We sought, among 10 crystals that contain arsenic, a crystal with a density of 6.325 g/cm³ to within 0.100 g/cm³. Candidates were calculated one after another with rSCAN using GPAW 26.7.0. The known values of the mean atomic mass for the candidates are given in the following table.

```
candidate,structure,mean atomic mass (u)
Mg3AsP,Cmme,35.8
SrPdAs,P6_3/mmc,89.7
Al2AsP,P-4m2,40.0
GaAs,wurtzite,72.3
In2AsP,R3m,83.9
LiZnAs,half-Heusler,49.1
Al4As3P,P-43m,45.5
GaIn2As3,I-4m2,87.4
Al4As3P,Amm2,45.5
SrRhAs,P6_3/mmc,88.5
```

Among crystals that contain arsenic, a higher mean atomic mass has mostly been found together with a higher density in earlier results, and the selection of candidates was guided accordingly.

The search started with Al4As3P (P-43m), whose density comes out as 3.392 g/cm³. With the value below the target, the search moved to SrRhAs, a crystal with a higher mean atomic mass (88.5 u), which gives 6.323 g/cm³. This crystal thus satisfies the target of 6.325 g/cm³ within the tolerance and is the one sought.